Using UPET 0.3.1 and PET-OMat-S, we search for the strain along [1-100] under uniaxial stress at which LaGaO3 (R-3c) reaches a density of 6.99 g/cm³ within 0.01 g/cm³. Calculations are available only at the following settings: 0, +1.2, +2.4 and +3.6 %.

A first calculation at +2.4 % returns 6.92 g/cm³. So far the result is too low. We know that stretching a crystal usually lowers its density. Following that, the next run uses 0 % and yields 6.99 g/cm³. So 0 % is the answer, giving 6.99 g/cm³.